**A target effective hole mass among crystals that contain lithium**

Among 9 crystals that contain lithium, we look for one with an effective hole mass of 0.328 mₑ within 0.030 mₑ, calculating the effective hole mass with r2SCAN in GPAW 26.7.0 for one candidate at a time. The calculations start from crystal structures relaxed with PBEsol.

The table below collects the band gap of every candidate from earlier calculations.

| candidate | band gap (eV) |
|---|---|
| Li5PO (F-43m) | 1.2 |
| Li4I3Br (Pm-3m) | 4.9 |
| NaLi5S3 (Imm2) | 3.9 |
| RbLiSe (P4/nmm) | 3.1 |
| Li2BiSbO6 (R3) | 1.5 |
| Li3Sb (Fm-3m) | 1.1 |
| Li5AsO (F-43m) | 0.9 |
| Li5SbO (F-43m) | 1.3 |
| Li5BiO (F-43m) | 0.6 |

Earlier results establish a rule that holds for crystals that contain lithium: the band gap and the effective hole mass mostly rise together. This rule steers the search.

The first candidate is RbLiSe, and its effective hole mass comes out as 0.949 mₑ. The result is too high. A smaller band gap points to Li2BiSbO6, with 1.5 eV, and the calculation gives 2.107 mₑ. The result for Li2BiSbO6 moves away from the target, against the rule of thumb, so the band gap does not decide the matter on its own. Since the result is too high, the next candidate has a smaller band gap. We choose Li5BiO (0.6 eV) and obtain 0.188 mₑ. A linear estimate from the last two results places the target near a band gap of 0.7 eV. The nearest remaining candidate is Li5AsO (0.9 eV), which yields 0.323 mₑ. This crystal meets the target of 0.328 mₑ, and the search stops.